**The mean nearest-neighbour distance of TaNbN2 (P-6m2) as a function of thickness of a film with (11-20) faces**

At what thickness of a film with (11-20) faces does the mean nearest-neighbour distance of TaNbN2 (P-6m2) reach 2.1103 Å within 0.0040 Å? Runs with PET-OMAD-S in UPET settle this. Calculations are available only at 4.5, 6, 7.4 and 8.9 Å, so the answer must be chosen from these settings.

The first run, at 7.4 Å, gives 2.0970 Å. The value is below the target. As a single point gives no direction, the next run is at 8.9 Å, which yields 2.1128 Å. The target of 2.1103 Å is thereby reached within the tolerance, after two runs in total.